Finding a crystal with a chosen change in volume per atom among indium-doped crystals

A change in volume per atom of 1.3 %, to within 0.1 %, is sought among 11 indium-doped crystals. Each candidate in turn is calculated with PBEsol in the unnamed plane-wave code.

For each candidate, the distance to the site's neighbours is already known from previous calculations and is tabulated below.

```
candidate   crystal structure                      defect  mean distance to neighbours (Å)
ZnCd5Te5S                P3m1  In-doped, cell of 36 atoms                           2.7932
K2GeSnSb2                P3m1  In-doped, cell of 48 atoms                           2.8966
MgCN2                    R-3m  In-doped, cell of 64 atoms                           2.3719
Si2SnO6                    C2  In-doped, cell of 36 atoms                           2.0236
Ba2ZnAsN               P2_1/m  In-doped, cell of 40 atoms                           2.0939
Si5Sn3                   Amm2  In-doped, cell of 32 atoms                           2.6368
CuAg5Sn2                   Pm  In-doped, cell of 32 atoms                           2.9061
Ti3AlC                  Pm-3m  In-doped, cell of 35 atoms                           2.9773
Al5GaAs2P4               P3m1  In-doped, cell of 48 atoms                           2.5367
BaSi2                  P4_332  In-doped, cell of 24 atoms                           2.6213
SiGe4Sn5                  R3m  In-doped, cell of 30 atoms                           2.7481
```

Previous work on indium-doped crystals shows that a larger distance to the site's neighbours usually goes with a smaller change in volume per atom. Within indium-doped crystals, this serves as a guide when choosing which candidate to calculate.

The first candidate is In-doped Ba2ZnAsN, with a change in volume per atom of 1.1 %.

This is too low, so the next candidate has a smaller distance to the site's neighbours: In-doped Si2SnO6, with 2.0236 Å. It gives 1.3 %.

The search therefore ends here, after two runs, with this crystal as the answer.